Adjusting pressure to reach a specified maximum atomic spin moment in Cr2AsP (P-6m2)

At which pressure does the maximum atomic spin moment of Cr2AsP (P-6m2) reach 2.14 μB, within 0.01 μB? Calculations with PBE in FLEUR are used to find it. No settings other than 0, 1.5, 3, 4.5 and 6 GPa can be run.

Run 1, at 1.5 GPa: 2.08 μB.

Since one run cannot show the direction, and the value is below the target, the next run is at 3 GPa. It yields 2.03 μB.

A straight line through the last two runs reaches the target at about -0.3 GPa. The nearest available setting is 0 GPa, which gives 2.14 μB.

This is within the tolerance, and the search ends after three runs.